The task is to find, among 14 crystals of space group R3c, a crystal with a formation energy of -1.795 eV/atom. The tolerance is 0.100 eV/atom. The calculations use r2SCAN in VASP, one candidate at a time.

The mean nearest-neighbour distance of every candidate is known from earlier calculations. It is shown below.

```json
[
  {"candidate": "Cu3PS3", "mean nearest-neighbour distance (Å)": 2.1916},
  {"candidate": "LiTaS3", "mean nearest-neighbour distance (Å)": 2.3628},
  {"candidate": "MnGeO3", "mean nearest-neighbour distance (Å)": 1.9199},
  {"candidate": "MgSiO3", "mean nearest-neighbour distance (Å)": 1.8037},
  {"candidate": "TiMnO3", "mean nearest-neighbour distance (Å)": 1.9157},
  {"candidate": "Ag3PS3", "mean nearest-neighbour distance (Å)": 2.2668},
  {"candidate": "Ag3AsSe3", "mean nearest-neighbour distance (Å)": 2.4856},
  {"candidate": "AlFeO3", "mean nearest-neighbour distance (Å)": 1.8887},
  {"candidate": "Cu3AsSe3", "mean nearest-neighbour distance (Å)": 2.4271},
  {"candidate": "Au3PS3", "mean nearest-neighbour distance (Å)": 2.2300},
  {"candidate": "RuBiO3", "mean nearest-neighbour distance (Å)": 2.1140},
  {"candidate": "Ag3PO4", "mean nearest-neighbour distance (Å)": 1.8065},
  {"candidate": "TiGaO3", "mean nearest-neighbour distance (Å)": 1.9463},
  {"candidate": "CuSiO3", "mean nearest-neighbour distance (Å)": 1.8101}
]
```

For crystals of space group R3c, earlier results link mean nearest-neighbour distance and formation energy. When the mean nearest-neighbour distance is larger, the formation energy is mostly higher as well. This guides the search.

Ag3AsSe3 is the first candidate. It gives a formation energy of -0.137 eV/atom.

Since the result is too high, the next candidate has a smaller mean nearest-neighbour distance. It is Cu3PS3, whose mean nearest-neighbour distance is 2.1916 Å. The calculation gives -0.225 eV/atom.

The value lies above the target. So the next candidate should have a smaller mean nearest-neighbour distance. We take CuSiO3, whose mean nearest-neighbour distance is 1.8101 Å. The result is -1.827 eV/atom.

CuSiO3 meets the target. Its value is -1.827 eV/atom.